We want the pressure at which Mg2SiO4 (I4/mmm) has a mean nearest-neighbour distance of 1.798 Å. A tolerance of 0.001 Å is allowed. The runs use PET-OMAD-S in UPET. Only 0, 2.5, 5 and 10 GPa can be used as settings.

First run: 0 GPa. Result: 1.811 Å. The current result is too high. We know that pressure usually brings the atoms closer together. So we move to 2.5 GPa. The result there is 1.804 Å.

Draw a straight line through the last two points. It hits the target near 4.6 GPa. The next run is at 5 GPa and gives 1.798 Å. This is within the tolerance. The search ends after three runs.